Calculations with MACE-MPA-0 in MACE are used to determine the share of Te replaced by Se at which the longitudinal speed of sound of CdTe (zinc blende) equals 3.219 km/s, within 0.010 km/s. Calculations are available only at the following settings: 0, 25, 50, 75 and 100 %.

The first run, at 25 %, gives 3.041 km/s.

This is below the target, and a single run does not show which way to go, so a second run is made at 0 %. It gives 3.000 km/s.

The last step went in the wrong direction, so the next run is at 50 %, on the other side. It gives 3.138 km/s.

A linear estimate based on the last two runs points to about 79 %, and the nearest available setting, 75 %, yields 3.225 km/s.

This is within the tolerance, and the search was stopped after four runs.